Screening crystals that contain manganese for a wanted mean nearest-neighbour distance

Here the search is over 10 crystals that contain manganese for a mean nearest-neighbour distance of 2.1268 Å, allowing 0.0200 Å. The calculations are done one at a time with PET-OMat-S in UPET 0.3.1.

For each candidate, the known mean atomic mass is given in the following table.

| candidate | mean atomic mass (u) |
|---|---|
| MnPd6O8 (Fm-3m) | 54.8 |
| MnO2 (rutile) | 29.0 |
| MnNiTe2 (R-3m) | 92.2 |
| Mn3Ni3AsP2 (P-6) | 53.1 |
| MnFeCo4Ni2 (P3m1) | 58.0 |
| MnNiPd2 (Pmm2) | 81.6 |
| MnAlRu2 (Heusler) | 71.0 |
| Mn3Co3AsP2 (P-62m) | 53.2 |
| Sr2MnHgO4 (P4/mmm) | 61.8 |
| CaMnI2F2 (R-3m) | 64.5 |

To choose the next candidate, it helps that for crystals that contain manganese a higher mean atomic mass has mostly gone with a larger mean nearest-neighbour distance in earlier results.

I started with Sr2MnHgO4, whose mean nearest-neighbour distance comes out as 2.2316 Å. This is too high. Going to a lower mean atomic mass leads to MnPd6O8, at 54.8 u, which gives 2.1268 Å. That is within tolerance, so this crystal is the answer to the search.